The aim is to identify which of 10 crystals of three elements has an effective electron mass of 0.081 mₑ, within 0.010 mₑ. The effective electron mass is calculated for one candidate at a time with PBEsol+D3(BJ) in GPAW 26.7.0. These calculations start from structures relaxed with a different method, PBEsol.

The band gap of each candidate is known from earlier calculations and is listed below.

| candidate | structure | band gap (eV) |
|---|---|---|
| B4SbP3 | P-43m | 0.80 |
| B4Sb3P | P-43m | 0.77 |
| Na4HgP2 | R-3m | 0.93 |
| LiMgF3 | Cmcm | 7.21 |
| Ge2SnN4 | Pm | 1.09 |
| Cd3SeS2 | I-4m2 | 0.76 |
| ZnSiN2 | R-3m | 2.24 |
| CaTeO4 | I4_1/a | 2.06 |
| CdSiAs2 | I-42d | 0.58 |
| Al2GaN3 | Immm | 2.67 |

Among crystals of three elements, a larger band gap has mostly been found together with a larger effective electron mass in earlier results, and the search is guided accordingly.

The search begins with CaTeO4, giving 0.418 mₑ. To bring the value down, the search moved to a smaller band gap: CdSiAs2, with 0.58 eV, gave 0.050 mₑ. Joining the last two results by a straight line, the target corresponds to a band gap of approximately 0.70 eV. The calculation for Cd3SeS2, the nearest remaining candidate at 0.76 eV, gave 0.086 mₑ. This crystal reproduces 0.081 mₑ within the tolerance and is therefore the one that was looked for.